For Al2S3 (R-3c), the share of Al replaced by In is adjusted until the band gap comes to 2.385 eV, within 0.090 eV. The band gap is calculated with PBEsol in the unnamed plane-wave code. Runs are available only at 0, 25, 50, 75 and 100 %.

The first run, at 75 %, gives 0.932 eV.

The result is too low. To learn the direction, a second run is made at 50 %. It gives 1.588 eV.

The last two runs, joined by a straight line, point to about 20 %. The next run is at 25 %, the nearest setting. It gives 2.154 eV.

The value moved toward the target but fell short. So the next run goes further, to 0 %. It gives 2.386 eV.

The search finished after four runs. The last result is within the tolerance.